**Determination of the share of Zn replaced by Pd at which ZnCu (R-3m) attains a target density**

The aim was to find the share of Zn replaced by Pd for which the density of ZnCu (R-3m) equals 9.96 g/cm³ to within 0.10 g/cm³. To this end, PET-MAD-S 1.6 calculations were run with UPET. For this search, computations are limited to the settings 0, 33.3, 66.7 and 100 %.

The starting point was 100 %, for which 10.66 g/cm³ was found. A value above the target was obtained in the first run, which used a setting at one end of the range. The search is therefore continued on the one remaining side, with 33.3 %. The result is 9.34 g/cm³.

According to a straight line through the last two runs, the target lies at about 65 %. The closest setting available, 66.7 %, gave 9.95 g/cm³. This lies within the tolerance, and the search is ended.

The runs are summarized below in chronological order.

```json
[
  {"share replaced (%)": 100, "density (g/cm³)": 10.66},
  {"share replaced (%)": 33.3, "density (g/cm³)": 9.34},
  {"share replaced (%)": 66.7, "density (g/cm³)": 9.95}
]
```